# Search among crystals that contain titanium for a wanted formation energy

Using VASP with PBEsol, the formation energy was computed candidate by candidate to find which of 14 crystals that contain titanium comes to −2.2001 eV/atom within 0.1000 eV/atom.

The mean nearest-neighbour distance of each candidate, known from earlier calculations, is listed in the following table.

```
candidate    structure  mean nearest-neighbour distance (Å)
Ti2Cu           I4/mmm                                 2.67
Ti2GeO3          P-6m2                                 2.14
Ti2SiPbO6       P4/mmm                                 2.10
Ba2TiSnO6         P4mm                                 2.14
Ti3Al           I4/mmm                                 2.78
HfTiTe4           Cmmm                                 2.73
Sr2CaTi3O9      P4/mmm                                 2.09
TiCrCuS4          Imma                                 2.27
TiSi2           I4/mcm                                 2.60
TiNb3Al4Ru8       R-3m                                 2.62
TiOsP            P-62m                                 2.44
Ti7C2N5           C2/m                                 2.10
Ti4Zn3SnO12       Im-3                                 2.01
MgTiGeO5          Amm2                                 1.88
```

Among crystals that contain titanium, a larger mean nearest-neighbour distance has mostly gone with a higher formation energy in earlier results, and the choice of candidates follows this trend. For MgTiGeO5, the first candidate, the result is −2.5446 eV/atom. Since the value is below the target, the next choice is Ti4Zn3SnO12, whose mean nearest-neighbour distance is larger at 2.01 Å. The result is −2.4079 eV/atom. Next, TiCrCuS4 is chosen, since its mean nearest-neighbour distance of 2.27 Å lies nearest to 2.21 Å, where a straight line through the last two results meets the target. It gives −0.9490 eV/atom. Joining the last two results by a straight line gives an estimated mean nearest-neighbour distance of about 2.05 Å, and Sr2CaTi3O9, with 2.09 Å, is the closest candidate left. Its result is −3.2613 eV/atom. Since the value falls short, a candidate with a larger mean nearest-neighbour distance comes next. That is Ti2GeO3 (2.14 Å), which gives −2.1711 eV/atom. For Ti2GeO3, the value of −2.1711 eV/atom agrees with −2.2001 eV/atom within the tolerance.